To find the biaxial strain in the (001) plane that brings the density of HfSiSnO6 (P2) to 3.78 g/cm³ within 0.01 g/cm³, a series of MACE-MPA-0 calculations was run in MACE 0.3.16. Calculations are, however, available only at -2, -1, 0, +1 and +2 %, so the answer must be drawn from these settings alone.

A first calculation at 0 % produces 3.84 g/cm³.

It is known that stretching a crystal usually lowers its density. As the result obtained so far is too high, the search moves accordingly to +2 %, where the value is 3.78 g/cm³.

The target of 3.78 g/cm³ is thereby met to within the tolerance, and the search stops here.